To answer at which share of O replaced by N the maximum gap near the Fermi level of CaSb2O6 (P-31m) reaches 2.9 eV within 0.1 eV, runs with HSE06+D4 in the unnamed code are carried out. Structural relaxation had already been done with r2SCAN, and the calculations use those structures. Only the settings 0, 2.08, 4.17 and 16.67 % were available for the runs.

A first run is made at 0 % and gives 4.8 eV. A value that is too high at an end of the range leaves just one direction to go. So the search moves to 2.08 %. This run gives 3.5 eV. Although the last step moved toward the target, it fell short, and 4.17 % is tried next, giving 3.4 eV. The last two runs, joined by a straight line, place the target at about 14.6 %. At 16.67 %, the nearest setting to that, the result is 3.0 eV. The tolerance is satisfied at this point, which concludes the search.